## Screening crystals of space group P4/mmm that contain molybdenum for a given elastic constant C13

The aim is to find which of 11 crystals of space group P4/mmm that contain molybdenum has an elastic constant C13 of 168 GPa, within 3 GPa. The elastic constant C13 is calculated for one candidate at a time with PBEsol in the unnamed code. The table below lists the formation energy of each candidate, taken from earlier calculations.

```
candidate  formation energy (eV/atom)
TiAl5AgMo                       −0.24
NbWMo2                          −0.10
Cu2RuMo                          0.28
Ti2CuMo                         −0.15
NbVMo2                          −0.09
NbMo2                           −0.10
Ti2GaMo                         −0.42
TaMo7                           −0.07
Ta4WMo5                         −0.17
Ta5CoMo4                        −0.17
NbRuMo2                          0.05
```

Among crystals of space group P4/mmm that contain molybdenum, a higher formation energy has mostly gone together with a higher elastic constant C13 in earlier results, and the choice was made accordingly.

The first candidate is NbVMo2, with an elastic constant C13 of 150 GPa.

Since the value is too low, the next candidate should have a higher formation energy. NbRuMo2 (0.05 eV/atom) is chosen and gives 212 GPa.

From the last two results, a linear estimate gives roughly −0.05 eV/atom for the formation energy. The candidate left that comes nearest is TaMo7 (−0.07 eV/atom). It gives 170 GPa.

Since the result agrees with 168 GPa, this crystal is the one that was looked for.